# Screening crystals of three elements for a target effective electron mass

The 10 crystals of three elements are searched for an effective electron mass of 0.41 mₑ, within 0.01 mₑ, by calculating one candidate at a time with LDA in GPAW with local orbitals. Structures had been relaxed with r2SCAN+rVV10 before these calculations.

The minimum direct gap of each candidate is known from earlier calculations:

```
candidate,structure,minimum direct gap (eV)
In2Ge2S5,P-3m1,0.686
Ge2Bi2Se5,P-3m1,0.370
Sn4Se3S,Pm,0.877
B2PN,Amm2,1.041
CdSnO2,P4/nmm,1.198
Sc2Ge2Se5,P-3m1,0.744
CdGeO2,P4/nmm,1.667
GeSnSe2,Pm,0.854
Pb2TeSe,Pmn2_1,0.470
CdPbO2,P4/nmm,1.509
```

The choice is guided by earlier results for crystals of three elements: where the minimum direct gap is larger, the effective electron mass is mostly larger as well.

CdSnO2 comes first and gives 0.52 mₑ. This is too high, so a crystal with a smaller minimum direct gap comes next: Sn4Se3S, with 0.877 eV. It gives 0.21 mₑ. The last two results, joined by a straight line, reach the target at a minimum direct gap of about 1.084 eV. Of the remaining crystals, B2PN with 1.041 eV is closest. It gives 0.41 mₑ. The result is within the tolerance, and this crystal is the one sought.